Task: find the pressure at which the band gap of YGe2SbTe5 (P3m1) reached 0.744 eV, within 0.020 eV. Calculations were run with GLLB-SC in GPAW 26.7.0. The crystal structures had been relaxed with rev-vdW-DF2 before these calculations. Settings available for the runs: 0, 1, 2 and 4 GPa. Nothing in between could be run.

Started at 0 GPa. Result: 0.854 eV. The first run had used a setting at one end of the range, and its result was too high. Only settings on one side were left, so 2 GPa came next. It gave 0.700 eV. From a straight line through the last two points, the target lay at about 1.4 GPa. At 1 GPa, the nearest available setting, the result was 0.789 eV. No setting met the target of 0.744 eV. The neighbouring settings 1 GPa and 2 GPa bracketed it, but neither result was within the tolerance. The closest was 2 GPa, with 0.700 eV. A straight line between the two results reached the target at about 1.5 GPa.